**The biaxial strain in the (0001) plane at which ZnNi3O4 (R-3m) reaches a target mean nearest-neighbour distance**

The task: find the biaxial strain in the (0001) plane at which ZnNi3O4 (R-3m) has a mean nearest-neighbour distance of 2.0748 Å, to within 0.0020 Å. We compute with rigid-ion Morse in LAMMPS 22 Jul 2025. The set of possible settings consists of -2, -1, 0, +1 and +2 % and nothing in between.

We begin with 0 %. The result is 2.0923 Å.

We know that stretching a crystal usually moves its atoms apart. With the current value too high, this points to -2 %, which yields 2.0737 Å.

With this run the target 2.0748 Å is met within the tolerance. The search is complete after two runs.

Interpolating between the runs, exactly 2.0748 Å would occur at about -1.88 %.